This section looks for a crystal among 12 indium-doped crystals whose change in volume per atom is 3.43 %, give or take 0.10 %. Candidates are calculated one by one with PBE in VASP 6.6.1. Each candidate's distance to the site's neighbours has been calculated before, and the values are gathered here.

| candidate | crystal structure | defect | mean distance to neighbours (Å) |
|---|---|---|---|
| MgZn2O3 | Cm | In-doped, cell of 36 atoms | 2.117 |
| NiSi2 | fluorite | In-doped, cell of 24 atoms | 2.493 |
| CdAl2O4 | spinel | In-doped, cell of 28 atoms | 2.117 |
| SiPb | wurtzite | In-doped, cell of 36 atoms | 2.634 |
| AlGa3O6 | R3 | In-doped, cell of 40 atoms | 2.149 |
| Cu2SnBi | P-6m2 | In-doped, cell of 32 atoms | 2.810 |
| LiHgP | R3m | In-doped, +3% biaxial strain in the (111) plane, cell of 24 atoms | 2.667 |
| PdRuSi4 | R-3m | In-doped, cell of 24 atoms | 2.798 |
| LuNbSi2O8 | I-4m2 | In-doped, cell of 48 atoms | 2.001 |
| TiIrO4 | Cmmm | In-doped, cell of 24 atoms | 2.142 |
| Si3Ge2O10 | C2 | In-doped, cell of 30 atoms | 2.047 |
| PdIr2 | I4/mmm | In-doped, cell of 27 atoms | 2.778 |

Earlier work on indium-doped crystals suggests a helpful rule for them: where the distance to the site's neighbours is larger, the change in volume per atom is mostly smaller. This guides the choice.

1. Starting with In-doped TiIrO4, the calculation gives 2.37 %.
2. The last result is too low, which points to a crystal with a smaller distance to the site's neighbours. For In-doped LuNbSi2O8, with 2.001 Å, we get 3.33 %.

This crystal fits the target of 3.43 %, which ends the search.